This section searches 15 crystals that contain phosphorus for one whose effective electron mass is 0.374 mₑ, within 0.030 mₑ. Each candidate is calculated in turn with PBEsol in Quantum ESPRESSO.

The following table lists the band gap of each candidate, taken from earlier calculations.

```json
[
  {"candidate": "Al3InAs2P2", "structure": "Fmm2", "band gap (eV)": 1.17},
  {"candidate": "Ca2PH", "structure": "P3m1", "band gap (eV)": 1.48},
  {"candidate": "Al5In3P8", "structure": "P3m1", "band gap (eV)": 1.12},
  {"candidate": "CaMg2AsP", "structure": "P3m1", "band gap (eV)": 1.21},
  {"candidate": "Cs2SiP2", "structure": "Ibam", "band gap (eV)": 1.23},
  {"candidate": "AsP2N5", "structure": "Cm", "band gap (eV)": 2.39},
  {"candidate": "Al3InAs2P2", "structure": "P3m1", "band gap (eV)": 0.81},
  {"candidate": "Ga5InAs3P3", "structure": "Cm", "band gap (eV)": 0.64},
  {"candidate": "LiZnPO4", "structure": "Pnma", "band gap (eV)": 4.18},
  {"candidate": "Al3Ga2InAs3P3", "structure": "P1", "band gap (eV)": 1.04},
  {"candidate": "InB3P4", "structure": "I-42m", "band gap (eV)": 0.53},
  {"candidate": "BaLi2MgP2O8", "structure": "P-3", "band gap (eV)": 5.90},
  {"candidate": "AuAsP2S7", "structure": "C2", "band gap (eV)": 0.88},
  {"candidate": "ZnP2O6", "structure": "Cc", "band gap (eV)": 4.88},
  {"candidate": "Al2In4As3P3", "structure": "Cm", "band gap (eV)": 0.59}
]
```

Earlier results for crystals that contain phosphorus show that those with a larger band gap mostly have a larger effective electron mass. This guides the choice of the next candidate. The first result is that of Al3InAs2P2 (Fmm2): 0.315 mₑ. This is below the target, and Ca2PH is chosen next for its larger band gap of 1.48 eV. It yields 1.155 mₑ. This is too high, so a crystal with a smaller band gap is next: CaMg2AsP, whose band gap is 1.21 eV. It gives 0.381 mₑ. This is the crystal sought, since its result meets the target of 0.374 mₑ.